**Looking through crystals of three elements for the right band gap**

Goal: find a crystal among 11 crystals of three elements with a band gap of 3.734 eV ± 0.070 eV. Each candidate gets its own rMGGAC run in VASP. The crystal structures were relaxed with HSE06 beforehand.

For reference, the mean atomic mass of each candidate, known beforehand:

| candidate | structure | mean atomic mass (u) |
|---|---|---|
| RbKS | P4/nmm | 52.2 |
| GeSn4Te5 | I4 | 118.5 |
| AgGaS2 | I-42d | 60.4 |
| AlGa2N3 | P3m1 | 34.7 |
| AlBiO3 | R-3c | 56.8 |
| MgSiP2 | I-42d | 28.6 |
| CsRbS | P4/nmm | 83.5 |
| MgCdSe2 | P-4m2 | 73.7 |
| Mg2CdS3 | Cc | 42.9 |
| MgCdS2 | P-4m2 | 50.2 |
| LaAlO3 | R-3c | 42.8 |

Guide for the choice: in earlier results for crystals of three elements, those with a higher mean atomic mass mostly have a smaller band gap. I started with GeSn4Te5, which gives a band gap of 0.644 eV. That's too low, so next is a crystal with a lower mean atomic mass: Mg2CdS3, at 42.9 u. It gives 3.690 eV. That matches the target of 3.734 eV, and the search is done after two runs.